**Isotopically pure lattice thermal conductivity at 300 K across crystals that contain potassium: finding a match to the target**

The aim is to find, among 9 crystals that contain potassium, a crystal whose isotopically pure lattice thermal conductivity at 300 K is 8 W/(m K) to within 1 W/(m K). Each candidate is calculated in turn with PBEsol using Quantum ESPRESSO.

Earlier calculations already give the Debye temperature for every candidate, as listed here:

\begin{tabular}{lr}
\hline
candidate & elastic Debye temperature (K) \\
\hline
K2MgF4 (I4/mmm) & 418.05 \\
K3TeF (Pm-3m) & 239.75 \\
KNbO3 (R3m) & 450.37 \\
K2O (antifluorite) & 292.07 \\
KLaO2 (R-3m) & 356.16 \\
K2S (antifluorite) & 241.99 \\
K2Se (antifluorite) & 192.52 \\
KMgF3 (cubic perovskite) & 546.73 \\
KMgAs (P4/nmm) & 283.26 \\
\hline
\end{tabular}

In earlier results for crystals that contain potassium, those with a higher Debye temperature have mostly had a higher isotopically pure lattice thermal conductivity at 300 K as well, and this guides the choice here. For the first candidate, K2S, the calculated isotopically pure lattice thermal conductivity at 300 K is 4 W/(m K). That is too low, so the next candidate should have a Debye temperature that is higher: KNbO3, with 450.37 K. It gives 8 W/(m K). This crystal fits the requirement, so no further candidates need to be checked.